Using the pressure to bring the lattice parameter b of Si3CO8 (C2/m) to a wanted value

Problem: at which pressure does the lattice parameter b of Si3CO8 (C2/m) reach 5.1219 Å, within 0.0005 Å? We answer this with MACE-MPA-0+D3(BJ) calculations in MACE 0.3.16. Calculations are available only at the following settings: 0, 4, 8 and 12 GPa.

Starting at 0 GPa, the calculation yields 5.1204 Å. Since the opening run sat at an end of the available settings and fell short of the target, the search can move in one direction only. The next candidate is 4 GPa, which yields 5.1216 Å. That value lies close enough to the target of 5.1219 Å, and the search stops after two runs.